At which share of Te replaced by Se does the lattice parameter c of ZnCu2GeTe4 (I-4) equal 12.03 Å, within 0.05 Å? The question is answered by SevenNet-l3i5 calculations in SevenNet. The admissible settings for a run are limited to 0, 25, 50, 75 and 100 %.

Starting at 50 %, the calculation gives 11.63 Å. Since the value is too low and its dependence on the setting is not yet known, a further run is made at 0 %. It gives 12.11 Å. With the target bracketed by the runs at 0 % and 50 %, the next run is placed at 25 %, giving 11.88 Å. The target value, 12.03 Å, falls between the results for 0 % and 25 %, which are neighbouring settings. Neither result lies within the tolerance, and the search therefore found no suitable setting. The setting 0 % comes closest, with 12.11 Å, and a linear estimate places the target near 9 %.